Among 12 oxygen vacancies, the aim is one with a defect formation energy of 4.06 eV, within 0.10 eV. Candidates are calculated one after another with PBEsol in the unnamed code. The maximum shift of a host atom for each candidate, from earlier calculations:

```
candidate  crystal structure                                      defect  max. shift of a host atom (Å)
BaScIO2                 Cmcm                 O vacancy, cell of 29 atoms                          0.117
CaIrO3                  Cmcm   O vacancy (5-fold site), cell of 29 atoms                          0.118
ZrHf3O8                 Pmm2   O vacancy (site 1 of 6), cell of 47 atoms                          0.160
La2ReO5                 P4/n   O vacancy (site 3 of 4), cell of 31 atoms                          0.192
MnHO2                 P2_1/c   O vacancy (3-fold site), cell of 31 atoms                          0.452
Sc3AlO6                   R3   O vacancy (site 2 of 2), cell of 39 atoms                          0.042
LuScSi2O7                 C2   O vacancy (site 2 of 4), cell of 32 atoms                          0.199
TaNbAl2O8                 Cm   O vacancy (site 8 of 8), cell of 35 atoms                          0.068
ScZn3GaO6                R3m   O vacancy (site 3 of 6), cell of 32 atoms                          0.273
Ga2O3                   R-3c                 O vacancy, cell of 39 atoms                          0.294
LaCe2O3                P-3m1  O vacancy (next to 6 Ce), cell of 23 atoms                          0.028
LaYNb2O8                  C2   O vacancy (site 3 of 4), cell of 23 atoms                          0.304
```

Earlier results for oxygen vacancies point to a rule that holds for most of them: a larger maximum shift of a host atom goes with a lower defect formation energy. The candidates were picked on that basis.

The search begins with the O vacancy in Sc3AlO6, whose defect formation energy is 6.68 eV.

The result is above the target, so I took the O vacancy in LaYNb2O8, with a larger maximum shift of a host atom of 0.304 Å. It gives 6.12 eV.

The value is too high, so a larger maximum shift of a host atom is needed. The O vacancy in MnHO2, at 0.452 Å, gives 4.05 eV.

That meets the target of 4.06 eV, and the search stops after three runs.